Among 8 crystals of space group R-3c, one with a volume per atom of 15.294 Å³, within 0.700 Å³, is sought. Candidates are calculated one at a time with MACE-MPA-0 in MACE. Already available for each candidate is its mean atomic mass, as follows.

| candidate | mean atomic mass (u) |
|---|---|
| AlH3 | 7.5 |
| LuScS3 | 63.2 |
| LaYO3 | 55.2 |
| Al5Co | 32.3 |
| Cs6I4O | 120.1 |
| LuScSe3 | 91.4 |
| Sr3Co2O6 | 43.3 |
| NdAlO3 | 43.8 |

Within crystals of space group R-3c, mean atomic mass and volume per atom mostly rise together in earlier results, with a higher mean atomic mass giving a larger volume per atom. This guides which candidate comes next.

1. The first candidate is Al5Co, and its volume per atom comes out as 14.449 Å³.
2. That is too low, so a crystal with a higher mean atomic mass comes next: Sr3Co2O6, with 43.3 u. It gives 13.044 Å³.
3. Against expectation, the value for Sr3Co2O6 moves off target. Other factors besides mean atomic mass play a part, and the search goes on. Since the value is too low, NdAlO3 follows, with its higher mean atomic mass of 43.8 u. The result is 10.866 Å³.
4. The result for NdAlO3 moved away from the target, against the rule of thumb, so mean atomic mass is not all that counts. The search goes on. Since the value is too low, LaYO3 follows, with its higher mean atomic mass of 55.2 u. The result is 15.760 Å³.

This crystal meets the target within the tolerance, which ends the search.